### Searching among crystals that contain silicon for a prescribed formation energy

Calculations with SIESTA, using WC, are performed candidate by candidate in order to find which of 13 crystals that contain silicon has a formation energy of -1.8824 eV/atom, within 0.1000 eV/atom.

From earlier work, the volume per atom is available for each of the candidates, and is collected in the following table.

```
candidate	volume per atom (Å³)
Y2SiGeO7 (Cm)	13.495
TiNbSi4 (P2_1/m)	14.455
Hf2TiSiO8 (Pm)	10.747
Mg8Si3Ge (Pm-3m)	21.495
TiSiN2O (Cc)	14.144
SiGeSn2O8 (P-1)	10.516
Pt2Ru2Si3Ge (Pm)	14.511
AuPdSiSb (P3m1)	19.584
Ni2Pd2SiGe (P4mm)	13.013
Si7Ge (R-3m)	20.729
MgSiO3 (R32)	8.840
CdSiAs2 (I-42d)	24.177
Si4Ge2SnC3 (R3m)	15.539
```

For crystals that contain silicon, previous results indicate that the formation energy tends to be higher when the volume per atom is larger. This tendency informs which candidate is tried.

Starting with MgSiO3, one obtains a formation energy of -2.7446 eV/atom.

The next candidate, Ni2Pd2SiGe, has a larger volume per atom, namely 13.013 Å³, since the last result was too low. Its value is -0.5671 eV/atom.

On a linear estimate from the last two results, the target corresponds to a volume per atom of roughly 10.492 Å³. The closest remaining candidate is SiGeSn2O8, at 10.516 Å³, which yields -1.9248 eV/atom.

This is the crystal that was sought, and the search ends after three runs.